Search for a target density of states near the Fermi level among films that contain zirconium

Which of 14 films that contain zirconium has a density of states near the Fermi level of 1.37 states/eV per atom, within 0.04 states/eV per atom? The density of states near the Fermi level is calculated with PBEsol in VASP, one candidate at a time. Values of the mean nearest-neighbour distance for all candidates were available from earlier calculations and are collected below.

```
candidate	crystal structure	film	mean nearest-neighbour distance (Å)
BaLu2Zr(11-20)	P-6m2	6.9 Å	3.20
ZrNbCN(11-20)	R3m	4.8 Å	2.15
ZrHf2C3(001)	Immm	9.8 Å	2.22
ZrTiSi2Ge2(100)	C2	6.5 Å	2.58
ZrTiN2(010)	C2/m	7.8 Å	2.06
Zr2GaBi(010)	Amm2	3.9 Å	2.78
ZrHfIn2(010)	P2_1/m	10.2 Å	2.89
ZrHfN2(010)	C2/m	4.8 Å	2.19
Zr5C2N3(100)	C2/m	10.9 Å	2.19
ZrSi(100)	Pnma	10.4 Å	2.56
ZrN(001)	rock salt	15.9 Å	2.23
Zr2Ag(001)	I4/mmm	11.9 Å	2.96
Zr2ZnNiGe2(010)	Immm	7.7 Å	2.58
ZrNiSi2(010)	Pmn2_1	11.3 Å	2.43
```

Since earlier results for films that contain zirconium mostly pair a larger mean nearest-neighbour distance with a higher density of states near the Fermi level, the candidates are chosen accordingly.

For the first candidate, Zr2ZnNiGe2(010), the density of states near the Fermi level comes out as 0.67 states/eV per atom.

The result falls short of the target. The next candidate therefore has a larger mean nearest-neighbour distance: BaLu2Zr(11-20) (3.20 Å), which gives 1.44 states/eV per atom.

This is too high, so a crystal with a smaller mean nearest-neighbour distance is next: ZrHfIn2(010), with a mean nearest-neighbour distance of 2.89 Å. It gives 0.78 states/eV per atom.

Being below the target, this calls for a larger mean nearest-neighbour distance. Zr2Ag(001), at 2.96 Å, gives 1.36 states/eV per atom.

This crystal meets the target of 1.37 states/eV per atom within the tolerance, and the search stops.